The aim is to find the strain along [1-100] under uniaxial stress at which Ti3GeC2 (P6_3/mmc) has a density of 5.576 g/cm³, to within 0.006 g/cm³. The runs use PBEsol in GPAW. Calculations can be done at -3, -2, -1 and 0 % and at no other setting.

We start at 0 % and get 5.529 g/cm³.

So far the result is too low. We know that stretching a crystal usually lowers its density. That points to -1 %, which gives 5.561 g/cm³.

That step went the right way but not far enough, so the next run is further on, at -2 %. It gives 5.592 g/cm³.

This search comes up empty. The results for -2 % and -1 %, which are next to each other, bracket 5.576 g/cm³, but neither is within the tolerance. -1 % gets closest, at 5.561 g/cm³. A straight line between them crosses the target at roughly -1.5 %.